Crystals that contain manganese screened for a target maximum atomic spin moment

Among 15 crystals that contain manganese, one with a maximum atomic spin moment of 3.200 μB to within 0.040 μB was sought. Candidates were calculated one at a time with r2SCAN in the unnamed plane-wave code.

The volume per atom of each candidate, known from earlier calculations, is listed in the following table.

```
candidate	structure	volume per atom (Å³)
MnPd	CsCl type	15.0
Ba2Mn2As2O	P6_3/mmc	24.5
MnCoIrSi	F-43m	12.4
MnFeNi2Pt4	I4/mmm	13.7
LiVMnO4	Cmcm	11.2
Ti2MnNiO6	R3	10.4
MnCo5Pt2	I4/mmm	12.6
MnCdTeSe	Cm	30.1
MnPtSn	half-Heusler	19.9
MnNiSn	P6_3/mmc	15.3
MnZnNiRh	Pmmm	12.9
TiMnCo4Sn2	P4/nmm	13.6
MnCuAgSnSe4	I-4	25.3
Mn2ZnO6	P-31m	9.6
MnCuO2	I4_122	11.3
```

The choice of candidates was guided by earlier results for crystals that contain manganese, in which those with a larger volume per atom mostly show a larger maximum atomic spin moment.

The first candidate is TiMnCo4Sn2, with a calculated maximum atomic spin moment of 3.571 μB. As the value is above the target, Mn2ZnO6 is chosen next for its smaller volume per atom of 9.6 Å³, and it gives 2.354 μB. From a straight line through the two most recent results, the target corresponds to a volume per atom of roughly 12.4 Å³. The nearest remaining candidate, MnCoIrSi (12.4 Å³), gives 3.419 μB. A straight line through the last two results puts the target at a volume per atom of about 11.8 Å³. Of the remaining candidates, MnCuO2 comes nearest (11.3 Å³) and gives 3.227 μB. The search thus ends with this crystal, which meets the target within the tolerance.